This example asks at which pressure the lattice parameter a of BeSe (NiAs type) equals 3.4206 Å, to within 0.0040 Å. We answer it by calculations in GPAW with PBEsol. Calculations are available only at the following settings: 0, 2, 4, 6 and 8 GPa.

Our starting point is 0 GPa, which gives 3.4881 Å. The value so far is too high. Since pressure usually shortens the lattice parameters, the next setting should lie on the side this indicates, so we try 2 GPa. It gives 3.4646 Å.

Taking the last two runs and joining them with a straight line, we expect the target at roughly 5.7 GPa. The closest available setting, 6 GPa, gives 3.4227 Å. The result lies within the tolerance, so no further runs are needed.